The question addressed here is at which biaxial strain in the (110) plane the maximum atomic spin moment of MnFeNi9Pt (P4mm) comes to 3.136 μB, allowing a deviation of 0.006 μB. Calculations with PBE, run in VASP, are used to answer it. Structural relaxation was done in a separate, earlier step with PBEsol, and the values here were computed on the resulting structures. Runs can be carried out at -2.4, -1.6, -0.8 and 0 % and at no other settings.

At 0 %, the starting point, the calculation yields 3.251 μB. The search began at one end of the settings, where the result turned out too high. Only one direction was left open after that, and the following run, at -0.8 %, gave 3.216 μB. A straight line through the last two runs reaches the target at about -2.63 %. The nearest available setting is -2.4 %, and the run there gives 3.133 μB. This is within the tolerance of the target, so the search ended here after three runs.